### Finding the strain along [010] under uniaxial stress that gives Al4Ni3 (C2/m) a chosen transverse strain

For Al4Ni3 (C2/m), which strain along [010] under uniaxial stress gives a transverse strain of -0.32 %, within 0.06 %? We answer this with calculations in the unnamed code, using PBEsol. A run may be requested at -2, -1, +1 and +2 %, but not at any other setting.

Starting at +2 %, we obtain -0.55 %.

The current value is too low. It is known that a crystal that is stretched in one direction usually shrinks across it, so the appropriate next step is +1 %, for which the value is -0.30 %.

Since this is close enough to -0.32 %, the search ends at this point.